**Target formation energy among crystals that contain calcium**

Calculations with PBEsol in VASP are made one candidate at a time to find which of 10 crystals that contain calcium has a formation energy of −1.784 eV/atom, within 0.100 eV/atom. The table lists the volume per atom of the candidates, as obtained in earlier calculations.

| candidate | structure | volume per atom (Å³) |
|---|---|---|
| BaCaTa2O6 | I-42m | 13.1 |
| CaAs2C | R-3m | 29.4 |
| SrCa2As2 | P-3m1 | 29.8 |
| SrCaLi4Nb4O14 | Amm2 | 11.5 |
| Na2CaSe2 | Ibam | 29.6 |
| Ca2MgCdPd | Imm2 | 24.7 |
| Ba3CaTa2O9 | P-3m1 | 14.6 |
| Ba2Ca2ZnPd3O8 | P4/mmm | 15.4 |
| CaZrIr4 | F-43m | 16.9 |
| CaHf2PbO6 | Pmm2 | 13.8 |

As a guide, earlier data on crystals that contain calcium show that the formation energy is mostly higher for those whose volume per atom is larger.

1. For CaZrIr4, the first candidate, the formation energy comes out as −0.555 eV/atom.
2. The value lies above the target, so SrCaLi4Nb4O14, whose volume per atom is smaller at 11.5 Å³, is calculated next. It gives −2.791 eV/atom.
3. Drawing a straight line through the two latest results gives a volume per atom of roughly 13.9 Å³. Among the candidates left, CaHf2PbO6 (13.8 Å³) is closest and gives −3.024 eV/atom.
4. Against the rule of thumb, CaHf2PbO6 moved the result away from the target. The volume per atom is therefore not the only factor, and the search goes on. Since the value falls short of the target, a crystal with a larger volume per atom is chosen next. This is Ba2Ca2ZnPd3O8, at 15.4 Å³, which gives −1.735 eV/atom.

The search ends here, since this crystal meets the target within the tolerance.